Our task is to locate the biaxial strain in the (001) plane that brings the volume per atom of NaTiSeS (Pmm2) to 25.008 Å³, within 0.030 Å³, by means of LDA calculations in CP2K. The admissible settings for a run are 0, +1, +2 and +3 %. No other values can be treated.

The first run, at 0 %, gives 24.798 Å³. We know from physics that stretching a crystal usually gives it more volume. With the present value too low, the appropriate next setting is +2 %, and the calculation there gives 25.186 Å³.

A straight line through the last two runs reaches the target at about +1.1 %. The nearest available setting is +1 %, which gives 24.996 Å³. The result therefore meets the target within the tolerance. In total, three runs were needed.

The following table gathers the runs just described, arranged in the order in which they were performed.

```
strain (%)  volume per atom (Å³)
0                         24.798
2                         25.186
1                         24.996
```